**Finding the right maximum zone-centre phonon frequency without LO shift among crystals with the Heusler structure that contain tin**

We looked among 10 crystals with the Heusler structure that contain tin for one whose maximum zone-centre phonon frequency without LO shift came to 288 cm⁻¹, within 7 cm⁻¹, calculating one candidate after another with PET-OMat-S in UPET 0.3.1.

The table gives the mean atomic mass of each candidate, known in advance.

```
candidate  mean atomic mass (u)
Cu2AgSn                   88.42
Au2PdSn                  154.77
Cu2AuSn                  110.69
MnRh2Sn                   94.87
MnPt2Sn                  140.95
Li2MgSn                   39.22
CuAu2Sn                  144.05
FeCo2Sn                   73.11
Ni2PdSn                   85.63
Li2CdSn                   61.25
```

Previous calculations on crystals with the Heusler structure that contain tin had shown a tendency for the maximum zone-centre phonon frequency without LO shift to be lower when the mean atomic mass was higher. That tendency guided which candidate came next. First came Au2PdSn, and its maximum zone-centre phonon frequency without LO shift turned out to be 121 cm⁻¹. That was too low, so the next candidate had a lower mean atomic mass: Li2CdSn, with 61.25 u. It gave 289 cm⁻¹. Li2CdSn gave 289 cm⁻¹, close enough to 288 cm⁻¹. In all, two runs were needed.